## Target elastic constant C11 among crystals that contain aluminium

Which of 14 crystals that contain aluminium has an elastic constant C11 of 302 GPa, within 8 GPa? Candidates are calculated one at a time with MACE-MPA-0 in MACE 0.3.16. The table lists the formation energy for each candidate, taken from earlier calculations.

```
candidate,formation energy (eV/atom)
TiTaAl2 (P4/mmm),-0.316
Zn4AlGaO7 (P6_3/mmc),-1.933
Ti2MnAl2FeNi2 (P-4m2),-0.476
YTiAl2O6 (R3),-3.153
MgAlGa3CdO8 (R3m),-2.226
ZrAlN (P31m),-0.813
LuScAlInO6 (R3),-3.035
Al2Ga2Pd7 (P-6m2),-0.619
AlCoCu2 (R3m),-0.021
Sc3Al2N5 (I4/mmm),-1.581
Zr4AlN3 (P6_3/mmc),-1.390
Al4Sb2AsN (R3m),-0.189
AlInS3 (R32),-0.734
Sc2AlGaN4 (I-4),-1.241
```

Earlier results for crystals that contain aluminium indicate that those with a higher formation energy mostly have a lower elastic constant C11, and the search uses this.

AlCoCu2 comes first and gives 209 GPa.

This is too low, so the next candidate has a lower formation energy: ZrAlN, with −0.813 eV/atom. It gives 255 GPa.

The linear estimate from the last two results is a formation energy of about −1.622 eV/atom. The closest candidate left is Sc3Al2N5, at −1.581 eV/atom, which gives 400 GPa.

From a straight line through the last two runs, the target lies near a formation energy of −1.062 eV/atom. Sc2AlGaN4 (−1.241 eV/atom) is nearest among the rest and gives 173 GPa.

Linear estimate: formation energy of about −1.434 eV/atom. Nearest remaining candidate: Zr4AlN3 (−1.390 eV/atom), giving 298 GPa.

The search stops here, since this crystal matches 302 GPa.